Using PET-OMat-S+D3(BJ) in UPET, I went through 15 crystals of space group P3m1 that contain tellurium one at a time to find one with a Debye temperature of 152.6 K, allowing 4.0 K.

Each candidate's mean atomic mass was known in advance and is given here.

```
candidate	mean atomic mass (u)
ZnCdHgTe3	126.9
Mg3Zn3Te5S	78.3
Mg3TeSeS	51.9
Zn2CdTeSe2	88.1
Zn3TeS2	64.6
Cd3Te2Se	111.9
BeCd2Te2Se	94.7
Zn3CdTe2SeS	84.3
Hg3Te2Se	156.0
HgCdTe2	142.1
Hg3TeSeS	140.1
Zn4Te3Se	90.4
Zn2Hg2TeSe2S	106.2
MgCd2Te2Se	97.2
Mg3Te2Se	67.8
```

Earlier results for crystals of space group P3m1 that contain tellurium showed that those with a higher mean atomic mass mostly had a lower Debye temperature, so I used that to guide the choice. The first candidate was Zn2CdTeSe2, and its Debye temperature came out as 205.5 K. Since the value was too high, I went for ZnCdHgTe3, with a higher mean atomic mass of 126.9 u. It came out at 154.8 K. The result was within the tolerance, so the search among the crystals ended here after two runs.